### Finding the pressure that gives PbSe (rock salt) the right maximum zone-centre phonon frequency without LO shift

At what pressure does PbSe (rock salt) arrive at a maximum zone-centre phonon frequency without LO shift of 80 cm⁻¹, give or take 2 cm⁻¹? The search below answers this with PBEsol calculations in VASP 6.6.1. Because runs can only be performed at 0, 2, 4 and 6 GPa, the question comes down to choosing among these settings.

Starting at 6 GPa, the calculation returns 89 cm⁻¹. The search began at the edge of the range, where the result turned out too high. That narrowed the options to settings on one side only, and the following run, with 2 GPa, gives 68 cm⁻¹.

A straight line through the last two runs reaches the target at about 4.3 GPa. The nearest available setting is 4 GPa, which gives 81 cm⁻¹. The result sits close enough to the target to count as a hit, and the search finishes after three runs.